**Strain along [110] under uniaxial stress and the transverse strain of SrCuSeF (P4/nmm)**

At which strain along [110] under uniaxial stress does the transverse strain of SrCuSeF (P4/nmm) reach -0.35 %, within 0.07 %? Calculations with r2SCAN in the unnamed plane-wave code answer this question. For this search, the permitted settings are -2, -1, +1 and +2 % and no others.

A first run at -1 % results in 0.38 %.
So far the value is too high. Since a crystal that is stretched in one direction usually shrinks across it, the next setting lies on the side that corrects this, and +1 % gives -0.36 %.
The target of -0.35 % is met within the tolerance, and no further runs are needed.